Question: at which thickness of a film with (010) faces does MgZn2CdS4 (Cm) reach an electron affinity of 4.119 eV, to within 0.020 eV? The answer comes from LDA calculations run in GPAW. For the structures, we relied on a prior relaxation with r2SCAN. The available runs cover 3.9, 5.9, 7.8 and 9.8 Å, and nothing in between or beyond.

We start at 5.9 Å, which gives 3.999 eV. The target is higher than that, but one point isn't enough to know which way to go. A run at 3.9 Å gives 3.598 eV.

The last step went the wrong way, so the next run is on the other side, at 9.8 Å. It gives 4.161 eV. Somewhere between 5.9 Å and 9.8 Å the target is reached. A run at 7.8 Å, in that range, gives 4.118 eV. This lands within the tolerance around the target of 4.119 eV, so no further runs are needed.